The question here is at which pressure the mean nearest-neighbour distance of NbVN2 (P3m1) reaches 1.902 Å, within 0.001 Å. We'll answer it with PBE calculations in VASP. The runs are limited to 0, 1.5, 3 and 6 GPa, with nothing in between.

At 0 GPa, the result is 1.910 Å. So far the result is too high. The physics helps here: pressure usually brings the atoms closer together. Following that, we pick 1.5 GPa, which comes out at 1.906 Å. A straight line through the last two runs hits the target at about 3.0 GPa. The nearest setting we can use is 3 GPa, which gives 1.902 Å. This result meets the target within the tolerance, and with three runs made, we're finished.

For reference, this is the full list of runs, kept in the order we ran them.

```
pressure (GPa)  mean nearest-neighbour distance (Å)
0                                             1.910
1.5                                           1.906
3                                             1.902
```